Crystals of space group Immm that contain boron screened for a target mean nearest-neighbour distance

Calculations with PET-OMAD-S in UPET are used to identify which of 13 crystals of space group Immm that contain boron has a mean nearest-neighbour distance of 1.970 Å, to within 0.020 Å. They are done one candidate at a time.

The candidates and their known mean atomic mass are as follows.

| candidate | mean atomic mass (u) |
|---|---|
| Hf3BN2 | 95.7 |
| HfTiB4 | 44.9 |
| NiW2B2 | 89.6 |
| HfVB4 | 45.4 |
| Nb3B4 | 46.0 |
| NbMoB4 | 38.7 |
| TaVB4 | 45.9 |
| CoW2B2 | 89.6 |
| CrB4 | 19.0 |
| Mg4AlInB12 | 20.5 |
| FeW2B2 | 89.0 |
| MoB4 | 27.8 |
| GaBSbAs | 69.3 |

In earlier results for crystals of space group Immm that contain boron, the mean atomic mass and the mean nearest-neighbour distance mostly rise together: a higher mean atomic mass goes with a larger mean nearest-neighbour distance. This is used to select the next candidate.

Starting with HfTiB4, the mean nearest-neighbour distance is found to be 1.992 Å.

The result exceeds the target. The next candidate therefore has a lower mean atomic mass: NbMoB4 (38.7 u), which gives 1.978 Å.

The result for NbMoB4, 1.978 Å, is close enough to the target, and the search is complete.